The minimum direct gap of crystals of three elements and a search for a chosen value

This search asks which of 10 crystals of three elements reaches a minimum direct gap of 3.67 eV, within 0.20 eV. We use B3PW91 in VASP and calculate one candidate at a time. Before these calculations, the structures had been relaxed with another method, r2SCAN. Here are the candidates with their mean atomic mass, which is known in advance.

| candidate | mean atomic mass (u) |
|---|---|
| Ga4SbP3 (P6_3mc) | 62 |
| Zn6SeS5 (P3m1) | 53 |
| BaTiF6 (R-3m) | 37 |
| AlIn4Sb5 (I-4m2) | 110 |
| LiScO2 (I4_1/amd) | 21 |
| GaIn5N6 (P3m1) | 61 |
| LaTaSe4 (Cmc2_1) | 106 |
| Ta2ZnO6 (P4_2/mnm) | 58 |
| Cd6SeS5 (P3m1) | 76 |
| Sr2SeS (P4/mmm) | 72 |

Among crystals of three elements, earlier results show that the minimum direct gap is mostly smaller when the mean atomic mass is higher. This guided which candidate we tried. The first candidate is LiScO2, and its minimum direct gap comes out as 5.97 eV. This is too high, so we next take a crystal with a higher mean atomic mass: Ta2ZnO6, whose mean atomic mass is 58 u. It gives 4.72 eV. That is too high. The next candidate should have a higher mean atomic mass, so we choose Sr2SeS, with 72 u, and obtain 3.66 eV. That matches the target of 3.67 eV, and so this crystal is the one sought. The search took three runs in total.